Which of 8 crystals of space group P1 that contain nitrogen has a Young's modulus of 79 GPa, to within 2 GPa? To answer this, candidates are calculated one after another with PET-MAD-S 1.6 in UPET.

For each candidate, the formation energy is available from earlier calculations. The values are as follows.

```
candidate     formation energy (eV/atom)
Al3Ga5P4N4                       -0.5855
TaNbN                            -1.0578
Al7GaP4N4                        -0.8525
Ga3In2AsN4                       -0.2873
Al5Ga3P4N4                       -0.6996
AlIn5SbAs3PN                     -0.2731
ScAl2InN4                        -1.2743
Al3GaPN3                         -0.9973
```

Among crystals of space group P1 that contain nitrogen, a higher formation energy has in earlier results mostly gone with a lower Young's modulus, and the selection is guided accordingly.

The search begins with Al3Ga5P4N4, which gives 181 GPa. As the result exceeds the target, the next candidate should have a higher formation energy. AlIn5SbAs3PN, at -0.2731 eV/atom, is chosen and yields 78 GPa. Accordingly, this is the crystal sought, and the search is concluded.